Which of 16 crystals of three elements has a band gap of 0.8 eV, to within 0.1 eV? Candidates are calculated one after another with revPBE+D3 in SIESTA. The structural parameters on which these values rest were obtained in an earlier relaxation with PBE.

The following table lists the candidates together with their mean atomic mass, which is already known.

```
candidate,structure,mean atomic mass (u)
LiPS3,C2/m,26.82
GaAlN2,P3m1,31.18
ZnSiSb2,I-42d,84.25
GaAlAs2,Cm,61.64
ZnGeSb2,I-42d,95.38
GeSnO4,Pmn2_1,42.56
AlGa5As6,Cm,68.76
GaAlSb2,Cm,85.06
Cd5Se2S3,R3m,81.62
BaZnO2,P3_121,58.68
Hg5Te3Se2,Imm2,154.37
GaAlP2,Cm,39.66
GaAlN2,Cm,31.18
GeSnO4,P2_1/c,42.56
ZnSnSb2,I-42d,106.90
AlGaBi2,Cm,128.67
```

In earlier results for crystals of three elements, those with a higher mean atomic mass have, for the most part, a smaller band gap. The selection of candidates takes this into account. The initial calculation, for BaZnO2, returns 2.5 eV. With the value too high, AlGaBi2 is chosen next for its higher mean atomic mass of 128.67 u. The calculation returns 0.0 eV. A linear estimate from the two most recent results places the target near a mean atomic mass of 106.27 u. The closest remaining candidate is ZnSnSb2 (106.90 u), which yields 0.0 eV. This lies below the target. With its lower mean atomic mass of 81.62 u, Cd5Se2S3 is calculated next and gives 0.8 eV. The result is within the tolerance, and the search ends with this crystal.